Determination of the biaxial strain in the (001) plane at which CaF2 (fluorite) attains a given band gap

The band gap of CaF2 (fluorite) is to be brought to 9.86 eV, with a tolerance of 0.04 eV, by varying the biaxial strain in the (001) plane. All values are obtained from PBE0@PBE calculations in GPAW. The geometries were taken from an earlier relaxation carried out with PBEsol. Only a limited set of settings is available for the calculations, namely 0, +1.5, +3 and +4.5 %.

A first run is made at 0 %, and a value of 10.30 eV is obtained.
The first run is made at an extreme setting and yields a value that is too high. The remaining settings all lie on one side of it, so +3 % is chosen next. The result is 9.85 eV.
This value is accepted, as it lies within the tolerance of the target.